Here's the question. At what share of Sn replaced by W does the mean nearest-neighbour distance of SnO2 (rutile) reach 2.00 Å, within 0.01 Å? We answer it with PBEsol calculations in SIESTA 5.4.2. The choices are 0, 25, 75 and 100 %. Those are the only settings we can run.

First run: 0 %. Result: 2.09 Å.

Too high at the extreme setting. So we can drop that end and look only the other way. 75 % is next. The result is 2.00 Å.

That is inside the tolerance. We end the search after two runs.